**Finding the biaxial strain in the (111) plane that gives Li3Sb (Fm-3m) a target minimum direct gap**

Here we search for the biaxial strain in the (111) plane that brings the minimum direct gap of Li3Sb (Fm-3m) to 2.85 eV within 0.03 eV, using G0W0@PBEsol in VASP 6.6.1. Before these calculations, the structures had been relaxed with PBE, which is not the method used for the values here. We can only run the calculation at the following settings: -2.4, -1.2, 0, +1.2 and +2.4 %.

Our first calculation is at 0 %. It gives 3.04 eV. Too high. With only one point we do not yet know which way to move, so we run at −2.4 % and get 3.16 eV. Fitting a straight line through the last two results gives about +3.8 %. The next run is at +2.4 %, as close as we can get, and it gives 2.63 eV. Between 0 % and +2.4 % the result crosses the target, so we go to +1.2 % and obtain 2.83 eV. With this, we are within the tolerance of the target, and no further runs are needed.

Here are the runs from this section once more, in the order in which they were done.

| strain (%) | minimum direct gap (eV) |
|---|---|
| 0 | 3.04 |
| −2.4 | 3.16 |
| 2.4 | 2.63 |
| 1.2 | 2.83 |